We look for the strain along a shortest lattice vector under uniaxial stress at which TiPt2Se4S2 (single layer) has a minimum direct gap of 0.859 eV. A deviation of up to 0.020 eV is accepted. Each run is an r2SCAN calculation with VASP 6.6.1. Runs are only possible at -2, -1, 0, +1 and +2 %.

At −2 %, the first calculation gives 0.767 eV. Run one sat at the edge of the available settings. The value it gave was too low. So the search can only move one way from here. Next up is 0 %, which gives 0.934 eV.

A straight line through the last two points hits the target near −0.9 %. Running at −1 %, the closest setting, gives 0.854 eV. The target is met at −1 %, which gives 0.854 eV. The search took three runs.

This table gathers all runs described so far. Each row is one run, in order.

```
strain (%)  minimum direct gap (eV)
−2                            0.767
0                             0.934
−1                            0.854
```